The task: find the pressure at which TiNbGe2 (Cmmm) has a lattice parameter a of 3.629 Å, to within 0.003 Å. We compute with r2SCAN in VASP. Runs are possible at 0, 2.5, 5, 7.5 and 10 GPa, and at no other setting.

A first run at 0 GPa returns 3.648 Å.

We know that pressure usually shortens the lattice parameters. With the current value too high, this points to 2.5 GPa, which yields 3.631 Å. With this run the target 3.629 Å is met within the tolerance. The search is complete after two runs.